Tuning the density of GaIn3TeSe3 (P3m1) by biaxial strain in the (0001) plane

The biaxial strain in the (0001) plane is sought at which the density of GaIn3TeSe3 (P3m1) comes to 5.34 g/cm³, to within 0.01 g/cm³. Runs use PET-OMat-S+D3(BJ) with UPET 0.3.1. Calculations are available only at -1.2, 0, +1.2 and +2.4 %.

First run: 0 %, giving 5.50 g/cm³. The last result is too high. As stretching a crystal usually lowers its density, the next candidate is +2.4 %, whose run gives 5.34 g/cm³. This satisfies the tolerance. No more settings are tried.